Using LDA in CP2K 2026.2, we look for the biaxial strain in the (0001) plane that brings the in-plane stress of ZrN (NiAs type) to -20.209 GPa, within 2.000 GPa. Now, runs can be done at -3, -1.5, +1.5 and +3 %, but not at any other setting.

We start at -1.5 %, which gives -9.507 GPa.

The value so far is too high, and since more stretching needs more tensile stress, the next setting to try is -3 %, which gives -19.572 GPa.

This lands close enough to -20.209 GPa, so we are done after two runs.